### Which of the crystals of space group Amm2 that contain nitrogen has the density we want

Which of these 12 crystals of space group Amm2 that contain nitrogen has a density of 12.30 g/cm³, give or take 0.30 g/cm³? We go through them one by one, computing the density with MACE-MPA-0 in MACE 0.3.16. For every candidate the mean atomic mass is already known, and here it is:

| candidate | mean atomic mass (u) |
|---|---|
| TaNb2CN2 | 68 |
| Hf3TiN2 | 102 |
| Ta2NbCN2 | 82 |
| ScGaB2N4 | 24 |
| Hf3NbN2 | 109 |
| Ga3BP3N | 41 |
| Ta3Nb2N5 | 80 |
| Zr2HfTiN2 | 73 |
| Al2GaBP3N | 30 |
| Ta2Nb3C2N3 | 71 |
| Zr3Ta5N8 | 81 |
| TaWN2 | 98 |

Among earlier results for crystals of space group Amm2 that contain nitrogen, those with a higher mean atomic mass mostly have a higher density, so that is what guides the choice here.

The first candidate is Hf3TiN2, with a density of 11.45 g/cm³. The value is too low. The next choice is therefore Hf3NbN2, which has a higher mean atomic mass of 109 u, and its result is 12.04 g/cm³. That settles it: this crystal is the one we were looking for.